Finding the biaxial strain in the (001) plane that gives Ca2Sn3Pb3 (P-4m2) a target strain normal to the plane

This page tracks a search for the biaxial strain in the (001) plane that brings the strain normal to the plane of Ca2Sn3Pb3 (P-4m2) to 0.888 % within 0.200 %, with each run done in CP2K at the PBEsol level. Runs are only possible at the following settings: -1.5, -0.75, +0.75 and +1.5 %.

The first run, at +1.5 %, gives -1.857 %. Our current value is too low. Physics points the way here: a crystal that is stretched in a plane usually gets thinner across it. Following that, we moved to +0.75 % and obtained -0.919 %. The linear estimate from the last two runs is about -0.69 %. The closest setting we can use is -0.75 %, which yields 0.997 %. The result is within the tolerance, which completes the search after three runs.